# Finding the pressure that gives CaCuSnO4 (I4mm) a chosen mean nearest-neighbour distance

This section determines the pressure that brings the mean nearest-neighbour distance of CaCuSnO4 (I4mm) to 2.054 Å within 0.001 Å. The calculations use PBEsol in SIESTA 5.4.2. The calculations cover only the settings 0, 1.5, 3 and 6 GPa.

The search opens with a run at 0 GPa. It yields 2.060 Å. So far the value is too high. Given that pressure usually brings the atoms closer together, the search turns to 3 GPa, where the calculation yields 2.049 Å. A straight line through the two latest runs meets the target near 1.6 GPa. The closest setting on offer is 1.5 GPa. It returns 2.054 Å. Here the result reaches the target of 2.054 Å within the tolerance, and the search ends.